# On the biaxial strain in the (110) plane required for a given Fermi velocity of TiTaRu2 (P4/mmm)

Which biaxial strain in the (110) plane brings the Fermi velocity of TiTaRu2 (P4/mmm) to 3.374 ×10⁵ m/s, within 0.010 ×10⁵ m/s? Calculations with PBEsol in VASP can answer this. It should be said that the calculations are restricted to -2, -1, 0, +1 and +2 %.

At 0 %, the calculation gives 3.462 ×10⁵ m/s. Too high, but with only one run the direction is unknown. A run at -1 % gave 3.371 ×10⁵ m/s. With the result inside the tolerance, the search stops at this point.